This section determines which biaxial strain in the (001) plane brings the volume per atom of ScSbTe2Se (P2_1/m) to 28.31 Å³ within 0.07 Å³, using PBE+D3(BJ) in VASP. Calculations are available only at -4.5, -3, -1.5 and 0 %.

The search starts at 0 %, where the result is 28.76 Å³.
So far the value is too high. It is known that stretching a crystal usually gives it more volume. The next run accordingly used -1.5 % and obtained 28.32 Å³.
The run at -1.5 % gives 28.32 Å³, which meets the target of 28.31 Å³. The search took two runs.